The task is to set the biaxial strain in the (0001) plane so that the mean nearest-neighbour distance of Sc3AlInN5 (R3m) is 2.200 Å, give or take 0.003 Å. We use LDA calculations in Quantum ESPRESSO. Only the following settings are possible for the runs: 0, +1.2, +2.4 and +3.6 %.

We begin with a run at 0 %. It gives 2.178 Å. It is known that stretching a crystal usually moves its atoms apart. The current value is too low, so the next setting was +1.2 %. This run gave 2.192 Å. Fitting a straight line to the last two runs, we expect the target at about +1.9 %. We run at +2.4 %, as close as we can get. The result is 2.206 Å. Between +1.2 % and +2.4 % there is no other setting. The target of 2.200 Å lies between their results, but neither is within the tolerance. The closest is +2.4 %, with 2.206 Å. A linear estimate gives about +1.9 %.